Search for the share of F replaced by Br that brings the transverse speed of sound of RbF (rock salt) to 1.934 km/s, within 0.030 km/s. The values are calculated with PBEsol in VASP. Runs can be made only at 0, 25, 75 and 100 %. Settings in between cannot be run.

Start at 100 %. Result: 1.426 km/s. The first run used a setting at one end of the range. Its result was too low. Only settings on one side remain. The next run uses 25 % and gives 1.745 km/s. Right direction, too short a step. So 0 % is next. Result: 1.930 km/s. The result is close enough to the target 1.934 km/s. No further run is needed.